### Search over biaxial strain in the (11-20) plane for a set volume per atom in LiFe3Co3Ge4 (R3m)

This brief seeks the biaxial strain in the (11-20) plane that brings the volume per atom of LiFe3Co3Ge4 (R3m) to 12.68 Å³ within 0.01 Å³, using PET-OMat-S in UPET 0.3.1. The choice of setting is confined to -0.5, 0, +0.5 and +1 %.

First run: 12.59 Å³ at 0 %. So far the value is too low. It is known that stretching a crystal usually gives it more volume. Accordingly, +0.5 % is tried next and gives 12.68 Å³. That meets the target of 12.68 Å³ within the tolerance, and the search stops after two runs.